To find the biaxial strain in its plane that gives As4P3I3 (single layer) a band gap of 0.265 eV (within 0.006 eV), I ran a series of PBE calculations in VASP. Of all the settings one might want, only 0, +1, +2 and +4 % can actually be computed.

The first run, at +1 %, gives 0.357 eV.

Since the result is too high and a single run cannot tell the direction, I checked +4 % as well. The result there is 0.268 eV. That falls within the tolerance around the target, which ends the search.